## Search among crystals that contain strontium for a given formation energy

This search goes through 9 crystals that contain strontium, one at a time, until one shows a formation energy of -0.5257 eV/atom within 0.0600 eV/atom. Method: HSE06 in the unnamed code. From earlier calculations, volume per atom for each candidate is as follows.

| candidate | volume per atom (Å³) |
|---|---|
| SrCdO2 (P4/mmm) | 15.02 |
| SrAlGaS4 (P4/nbm) | 23.88 |
| Sr4Ca2Li3Pt3 (P1) | 31.57 |
| SrGa3Pt (I4mm) | 20.67 |
| SrO2 (Cmcm) | 17.36 |
| SrNiO2 (Cmcm) | 13.95 |
| SrMgO2 (P4/mmm) | 13.87 |
| SrCu2SiS4 (I-42m) | 20.03 |
| Ba2SrRuO6 (R-3) | 15.46 |

The choice follows earlier results for crystals that contain strontium: those with a larger volume per atom mostly have a higher formation energy as well.

First candidate: SrMgO2, with a formation energy of -2.3937 eV/atom. That is below the target, so the next candidate should have a larger volume per atom: SrAlGaS4, whose volume per atom is 23.88 Å³. It gives -1.4650 eV/atom. To raise the result, the next crystal has a larger volume per atom: Sr4Ca2Li3Pt3, at 31.57 Å³. Its calculation gives -0.5245 eV/atom. This is the crystal sought, and the search ends.